The question here is at which strain along [0001] under uniaxial stress the refractive index at 589 nm of PbTe (NiAs type) reaches 6.361, within 0.007. We answer it with r2SCAN calculations in VASP. Runs can be done at -2, -1, 0, +1 and +2 %, but not at any setting in between or beyond.

The search begins at 0 %, with a result of 6.304. We are below the target, and with only one run we cannot say which way to go. Trying -1 % gives 6.349. The direction was right, but the step fell short. Continuing to -2 % gives 6.382. Between -2 % and -1 %, two neighbouring settings, the result crosses the target of 6.361, yet neither result is close enough to count. The best we can offer is -1 %, which gives 6.349. Linear interpolation places the target near -1.4 %.